# Tuning the lattice parameter a of NiRu2SiGe2 (P3m1) by pressure

Aim: find the pressure at which NiRu2SiGe2 (P3m1) has a lattice parameter a of 4.1496 Å (tolerance 0.0030 Å). Method: PBEsol, run in GPAW. The available settings are 0, 3, 6, 9 and 12 GPa. No runs are possible between or beyond them.

Starting at 0 GPa gives 4.1654 Å. As the value is too high and pressure usually shortens the lattice parameters, the search moves to 3 GPa. This gives 4.1491 Å.

Inside the tolerance, so search finished. Total: two runs. By interpolation between the runs, the setting for exactly 4.1496 Å is about 2.91 GPa.